Calculations with r2SCAN in the unnamed plane-wave code are used to find at which strain along [0001] under uniaxial stress the density of Ni3Sn2S2 (R-3m) comes to 6.930 g/cm³, within 0.005 g/cm³. The choice of setting is limited to -2.4, -1.2, 0, +1.2 and +2.4 %.

The search begins at 0 %, which gives 6.957 g/cm³. The value so far is too high. Since stretching a crystal usually lowers its density, the next setting is +2.4 %. It gives 6.901 g/cm³. Drawing a straight line through the last two results gives about +1.2 %. At +1.2 %, the nearest setting, the result is 6.931 g/cm³. This lies within the tolerance. The search stops here, after three runs.

The full list of runs is given below, in run order.

```
strain (%)  density (g/cm³)
0                     6.957
2.4                   6.901
1.2                   6.931
```